Screening crystals that contain tin for a target volume per atom

Among 12 crystals that contain tin, I am looking for one with a volume per atom of 21.6 Å³, within 0.4 Å³. I calculate the volume per atom one candidate at a time with rev-vdW-DF2 in VASP 6.6.1. For every candidate I already have the mean atomic mass, given in this table.

```
candidate   structure  mean atomic mass (u)
Zn4SnTe4Se        R3m                 96.96
SnS2        CdI2 type                 60.94
CuSnO2             Cm                 53.56
CdSn3O4          P3m1                 66.57
CdSnIBr3           Cm                 99.62
PtSn2S6          C2/m                 69.43
Sn3Se5S          P3m1                 87.01
ZrSnSe2S2          Cm                 72.00
Sn3SeO6           P-1                 53.11
CdSn3S4          P4mm                 74.60
PbSnS2         Pmc2_1                 97.51
Sn2Sb2O5        P-3m1                 62.33
```

I used a trend from earlier results for crystals that contain tin. Those with a higher mean atomic mass mostly also have a larger volume per atom.

The first calculation, for PbSnS2, gives 25.4 Å³.

Above target, so the next candidate is CdSn3S4, with a lower mean atomic mass of 74.60 u. It gives 24.8 Å³.

Since the result is too high, I moved to CdSn3O4, whose mean atomic mass is lower at 66.57 u. The result is 18.5 Å³.

From a linear estimate over the last two runs, the mean atomic mass should be about 70.52 u. The closest remaining candidate is PtSn2S6 at 69.43 u, which gives 21.5 Å³.

This is the crystal I was looking for, so the search ends after four runs.